Search over share of Bi replaced by Sb for a given band gap of Bi2TeSe2 (single layer)

For Bi2TeSe2 (single layer), the band gap depends on the share of Bi replaced by Sb. Runs with HSE06 in VASP find the share of Bi replaced by Sb that gives 1.60 eV, within 0.02 eV. The structures used here come from a relaxation with PBE. That step came first. Only the settings 0, 33.3, 50, 83.3 and 100 % can be computed.

Run 1 is at 100 %. It gives 1.19 eV. The first run used a setting at one end of the range. Its value was too low. Only settings on one side remain. The next run uses 83.3 %. It gives 1.23 eV. The last step went the right way, but not far enough. The next run is at 50 %. It gives 1.29 eV. Right direction, too short a step. Next run further on, at 33.3 %: 1.32 eV. The direction was right. The next run is at 0 %, further along. Result: 1.60 eV. The target 1.60 eV is met within the tolerance. The search ends here.